### The share of P replaced by Sb at which In4AsP3 (P-43m) attains a chosen lattice parameter a

For In4AsP3 (P-43m), we searched for the share of P replaced by Sb that brings the lattice parameter a to 6.26 Å, allowing a deviation of 0.02 Å, using PET-OMAD-S as implemented in UPET 0.3.1. Runs are available at 0, 33.3, 66.7 and 100 % and at no other settings.

A first run at 0 % returns 5.93 Å. Because the first run was already at a limit of the range and came out too low, the remaining choices all fall on one side. 33.3 % was next in line and produced 6.09 Å.

Following a straight line through the two most recent runs, we expect the target around 69 %. At 66.7 %, the nearest available setting, we obtain 6.25 Å. At 66.7 % we obtain 6.25 Å, close enough to 6.26 Å, and the search ends after three runs.